### Which pressure brings the mean nearest-neighbour distance of Zn2Cd4TeS5 (P3m1) to a set value

For Zn2Cd4TeS5 (P3m1), the mean nearest-neighbour distance is to be brought to 2.4279 Å, within 0.0020 Å, by choosing the pressure. Calculations with PET-OMAD-S in UPET 0.3.1 at different settings settle the question. Here the available settings are 0, 0.5, 1 and 2 GPa, and results exist for no others.

At 0 GPa, the first run gives a value of 2.4460 Å. As the value we have is too high, we use the fact that pressure usually brings the atoms closer together to decide where to go next. This points to 0.5 GPa, for which the calculation gives 2.4396 Å. Drawing a straight line through the last two results, we expect the target near 1.41 GPa. We therefore run at 1 GPa, the closest available setting, and obtain 2.4335 Å. We are closer but not yet there, so the next run goes further, to 2 GPa, and gives 2.4218 Å. Although 2.4279 Å falls between the results for the neighbouring settings 1 GPa and 2 GPa, neither of them comes within the tolerance, so the search ends without a match. Of the two, 1 GPa comes closest with 2.4335 Å, and interpolating linearly between them puts the target near 1.48 GPa.